Al2Ga4AsP5 (Pmm2): adjusting share of Ga replaced by Cd to reach a chosen lattice parameter c

Task for Al2Ga4AsP5 (Pmm2): tune the share of Ga replaced by Cd until the lattice parameter c hits 16.6283 Å, within 0.0200 Å. All runs use PET-OMat-S in UPET. The only settings we can calculate are 0, 6.25, 12.5 and 25 %.

First run at 25 %: 17.2888 Å. The value from the first run, at an end of the range, is too high. The search therefore continues on the remaining side with 12.5 %, and the result is 16.7730 Å. We fit a straight line to the last two runs, which hits the target near 9.0 %. The run at 6.25 %, closest to that, gives 16.6718 Å. The trend is right but the step too small. We push on to 0 % and obtain 16.6219 Å. That lies close enough to 16.6283 Å, and the search ends after four runs. Interpolation between the runs gives about 0.80 % for exactly 16.6283 Å.